## Identification of a crystal with a given minimum direct gap among crystals of space group Imm2

This entry searches 9 crystals of space group Imm2 for a minimum direct gap of 0.44 eV, allowing a deviation of 0.04 eV. Each candidate is calculated separately with rVV10 in the unnamed plane-wave code. Earlier calculations provide the formation energy for every candidate. These values are given in the following table.

\begin{tabular}{lr}
\hline
candidate & formation energy (eV/atom) \\
\hline
WMo3Te8 & -0.1288 \\
AgNO2 & -0.2139 \\
ScB3N4 & -0.5324 \\
WMo3Te4Se4 & -0.3366 \\
InB3N4 & -0.1143 \\
AlGa2B2N5 & -0.7338 \\
WMo3S8 & -0.9533 \\
WMo3Te6Se2 & -0.2172 \\
W2TeSe3 & -0.3228 \\
\hline
\end{tabular}

The choice follows a trend seen in earlier results for crystals of space group Imm2, in which a higher formation energy mostly goes with a smaller minimum direct gap.

Starting with W2TeSe3, one obtains a minimum direct gap of 0.92 eV. A higher formation energy is called for, as the last value was too high. For WMo3Te8, with a formation energy of -0.1288 eV/atom, the calculation gives 0.89 eV. The value lies above the target. The search therefore turns to InB3N4, whose formation energy of -0.1143 eV/atom is higher, and obtains 0.42 eV. Its value lies within the tolerance, and this crystal is accordingly the one that was sought. The search required three runs.